At which biaxial strain in the (001) plane does the minimum optical phonon frequency of SnO2 (rutile) reach 87.14 cm⁻¹, within 2.00 cm⁻¹? Calculations with RPBE in VASP answer this. Calculations are available only at the following settings: -3, -1.5, 0, +1.5 and +3 %.

The first run, at 0 %, gives 114.13 cm⁻¹.

This is too high, and a single run does not show which way to go. So a second run is made at +3 %. It gives 130.66 cm⁻¹.

That moved away from the target. We therefore turn to the other side and run at -3 %, which gives 88.47 cm⁻¹.

This lies close enough to the target, and we stop here.